The question was at which biaxial strain in the (001) plane the mean nearest-neighbour distance of Al2B3N5 (C2) would reach 1.6252 Å, within 0.0020 Å. Calculations with PBEsol in VASP were used to answer it. Only the settings -3, -1.5, 0, +1.5 and +3 % were open to calculation.

At -3 %, the first calculation yielded 1.6178 Å. The current result was too low. As stretching a crystal usually moves its atoms apart, the setting was moved to 0 %, where the value came out at 1.6407 Å. A straight line through the two most recent runs met the target at roughly -2.0 %. Since -1.5 % was the nearest available setting, it was taken next. It gave 1.6296 Å. The search ended without success. Between the neighbouring settings -3 % and -1.5 % the result crossed the target of 1.6252 Å, but both values lay outside the tolerance. The nearer of the two was -1.5 %, at 1.6296 Å, and a straight line between them gave about -2.1 % for the target.